## The effective hole mass of crystals that contain selenium: finding a match to a target

The task: find which of 10 crystals that contain selenium reaches an effective hole mass of 0.77 mₑ, within 0.04 mₑ, calculating one candidate at a time with LDA in VASP. The crystal structures come from an earlier relaxation with r2SCAN+D3(BJ). The table lists the band gap of each candidate from earlier calculations.

```
candidate         band gap (eV)
W2MoTe3Se3 (Cm)           0.793
BiSeI (Pnma)              1.387
Ga8Te3Se3S2 (Pm)          0.517
Zr2SeS3 (Cm)              0.609
Al8Te3Se3S2 (Pm)          0.866
GaIn2Se3 (P1)             0.343
Ga4TeSe3 (Cm)             0.529
In3TeSeS (Cm)             0.364
Zr2Se3S (Cm)              0.334
Se2C (Pnma)               1.932
```

Among crystals that contain selenium, a larger band gap mostly goes with a larger effective hole mass, according to earlier results. The search uses this. First comes In3TeSeS, which gives 0.18 mₑ. The value is too low, so W2MoTe3Se3 is tried next for its larger band gap of 0.793 eV. It gives 1.28 mₑ. A linear estimate from the last two results points to a band gap of about 0.594 eV. The nearest remaining candidate is Zr2SeS3, at 0.609 eV, which gives 0.66 mₑ. Of all three runs, the one closest to the goal was that of Zr2SeS3, at 0.66 mₑ. By the results so far and the guiding rule, the crystal sought should have a band gap between 0.609 eV and 0.793 eV, yet no candidate still untried lies there, and the search ends.